## Finding a crystal of the required effective electron mass among crystals that contain titanium

This search goes through 8 crystals that contain titanium one at a time, calculating the effective electron mass with optB88-vdW in SIESTA, until one reaches 0.56 mₑ within 0.05 mₑ. Before these calculations, all structures were relaxed with r2SCAN.

Values of minimum direct gap already calculated for the candidates:

```
candidate   structure  minimum direct gap (eV)
Ba3HfTi2O9       Amm2                     2.92
SrTiAl2O6         R32                     1.95
BaCaTi2O6       Fm-3m                     1.83
Ba2SrTi3O9         Cm                     2.42
Lu4Ti3O12         R-3                     2.72
HfTi3O8         P-42m                     2.55
TiSi2GeO8          P3                     4.45
Ba3ZrTi2O9     P4/mmm                     1.98
```

For crystals that contain titanium, earlier data show a larger effective electron mass mostly accompanying a larger minimum direct gap. That trend informs which candidate comes next.

The first candidate is Ba2SrTi3O9, and its effective electron mass comes out as 0.82 mₑ. Too high. Moving to a smaller minimum direct gap, we try Ba3ZrTi2O9 (1.98 eV), which gives 0.65 mₑ. As the result is above the target, the next candidate should have a smaller minimum direct gap. BaCaTi2O6, at 1.83 eV, comes out at 0.56 mₑ. This crystal meets the target of 0.56 mₑ, so no further candidates need checking.